At what biaxial strain in the (010) plane does CdHgTeSe (Pmm2) have a volume per atom of 32.4 Å³, within 0.1 Å³? This is determined by calculation, using PET-MAD-S 1.6+D3(BJ) in UPET. Runs are limited to 0, +1, +2 and +3 %, and no intermediate settings are available.

We began at +1 %, which gives 32.0 Å³. Because stretching a crystal usually gives it more volume, a value that is too low points towards +2 %. That setting is run next and yields 32.4 Å³. That is close enough to the target, and the search stops at this point.